Search over biaxial strain in the (001) plane for a chosen density in CuAg5Sn2 (Pm)

The density of CuAg5Sn2 (Pm) is to be brought to 9.15 g/cm³ (tolerance 0.01 g/cm³) by varying the biaxial strain in the (001) plane. Each run uses PBE in Quantum ESPRESSO. Runs can be set up at 0, +1, +2 and +3 %. Intermediate settings are not possible.

The first calculation, at 0 %, yields 9.44 g/cm³. With the value too high, +2 % is taken next, since stretching a crystal usually lowers its density. Obtained: 9.25 g/cm³. The last two runs, joined by a straight line, put the target near +3.1 %. At +3 %, the nearest setting, the result is 9.15 g/cm³. That meets the target 9.15 g/cm³ within tolerance. Search stopped after three runs.